## Tuning the change in volume per atom of Zr2Hf3Ti2Si5 (C2) by pressure

At which pressure does the change in volume per atom of Zr2Hf3Ti2Si5 (C2) reach −1.654 %, within 0.200 %? Calculations with r2SCAN in VASP 6.6.1 answer the question. Calculations are available only at 1.5, 3, 4.5 and 6 GPa.

The search begins at 3 GPa, which gives −2.252 %.

This is below the target. One run does not show which way to go, so a second run is made at 1.5 GPa. It gives −1.159 %. The search ends without a match. Between 1.5 GPa and 3 GPa, two adjacent settings, the result crosses the target of −1.654 %, although neither comes within the tolerance. Of the two, 1.5 GPa comes closest with −1.159 %. Interpolating linearly gives a setting of about 2.2 GPa.